The goal is an effective hole mass of 0.55 mₑ, within 0.05 mₑ. The candidates are 13 crystals of three elements. We compute them one by one using LDA in SIESTA 5.4.2. Before these calculations, the crystal structures had been relaxed. The method for that was r2SCAN. The table below lists the band gap for each candidate. These values come from earlier calculations.

```
candidate	band gap (eV)
Zn5PbSe6 (P3m1)	0.522
Zn5PbTe6 (P3m1)	0.526
MgAl2O4 (spinel)	5.377
Ga5InN6 (P3m1)	0.804
Al2SbAs (Pmm2)	0.906
Cd6Te5Se (Cm)	0.373
Ga3AlN4 (Cm)	2.496
Al3Ga2As5 (R3m)	0.964
Ag3PS4 (Pmn2_1)	1.125
ScGaO3 (P6_3/mmc)	2.777
Al2In3P5 (R3m)	1.140
LiBiO2 (R-3m)	1.107
K3PCl6 (Fm-3m)	2.856
```

Earlier results give us a hint for crystals of three elements. Those with a larger band gap mostly have a larger effective hole mass as well. We let this guide the choice.

1. We calculate Zn5PbTe6 first and get 0.32 mₑ.
2. That is too low. So we want a crystal whose band gap is larger. We take Al3Ga2As5, with a band gap of 0.964 eV. It gives 0.15 mₑ.
3. The rule of thumb fails for Al3Ga2As5. Its result is further from the target. The band gap is only part of the picture. We fell short. So we pick Ga3AlN4, which has a larger band gap of 2.496 eV. The result is 0.52 mₑ.

This is close enough to 0.55 mₑ. So this crystal is the one we wanted.